## Finding the pressure that gives Ag2PH2Cl (Amm2) the wanted density

For Ag2PH2Cl (Amm2), we look for the pressure at which the density comes to 5.43 g/cm³, allowing 0.10 g/cm³ either way. We use PBE+D3(BJ) in VASP 6.6.1 for each calculation. The available settings are 0, 3, 6 and 12 GPa, and runs can only be done at these values.

The first run, at 6 GPa, gives 6.06 g/cm³. Our result is too high, so we need to move the setting. We know that pressure raises the density. That points us to 0 GPa, which gives 5.20 g/cm³. With a straight line through the two latest results, we expect the target near 1.6 GPa. The nearest setting we have is 3 GPa, and there we get 5.81 g/cm³. Neither 0 GPa nor 3 GPa gets within the tolerance, even though the target of 5.43 g/cm³ lies between their results and no setting lies between them. We take 0 GPa as the closest, with 5.20 g/cm³. For a rough idea, a straight line between the two results meets the target at about 1.1 GPa.

Below you will find all of the runs above, listed in the order in which they were done.

```
pressure (GPa)  density (g/cm³)
6                          6.06
0                          5.20
3                          5.81
```